### Finding a target film height for BiSbSe3 (single layer) by varying the biaxial strain in its plane

At which biaxial strain in its plane does the film height of BiSbSe3 (single layer) reach 6.80 Å, within 0.01 Å? We answer this with calculations using PBE in GPAW 26.7.0. Runs are available at -1.2, 0, +1.2 and +2.4 % and at no other settings.

The first run, at 0 %, gives 6.97 Å.

That is too high. With one run we cannot yet tell which way to go, so we try −1.2 % next and get 7.06 Å.

The straight line through our last two points crosses the target near +2.3 %. Running at +2.4 %, the closest setting, gives 6.81 Å.

This lies within the tolerance, so we are done.